Screening crystals that contain germanium for a given density

We search 11 crystals that contain germanium for a density of 4.05 g/cm³, within 0.20 g/cm³. Each candidate is calculated in turn with PBEsol in Quantum ESPRESSO 7.5.

The table below gives the known mean atomic mass of each candidate.

```
candidate	structure	mean atomic mass (u)
MgGeP2	P-4m2	39.72
GePb4C	P3m1	152.24
Y2MgGeS6	P-6m2	46.71
Ge2TeS	P4/mmm	76.23
Mg2TiGeO6	C2/m	26.51
CsRbGe2Cl6	P4/mmm	57.63
ZnGeN2	I-42d	41.51
Mg2Zn2SiGeS8	C2/m	38.33
GeSn2Pb3	Imm2	155.27
SiGe4SnN8	R3m	39.24
ZrSiGe2O8	C2	32.71
```

Among crystals that contain germanium, earlier results link a higher mean atomic mass to a higher density in most cases. This guides the search.

Mg2Zn2SiGeS8 is calculated first. It gives 3.37 g/cm³. The result is too low. We turn to a higher mean atomic mass and choose CsRbGe2Cl6 (57.63 u). It yields 3.41 g/cm³. Too low. The next candidate should have a higher mean atomic mass. GePb4C, at 152.24 u, gives 9.61 g/cm³. By a straight line through the last two results, the target needs a mean atomic mass of about 67.40 u. We pick Ge2TeS, whose mean atomic mass of 76.23 u is closest. It gives 5.59 g/cm³. No crystal was found. The window for the mean atomic mass was 57.63 u to 76.23 u. This window follows from the data and from the rule behind the search. None of the untried candidates falls inside it. The closest result was 3.41 g/cm³, for CsRbGe2Cl6.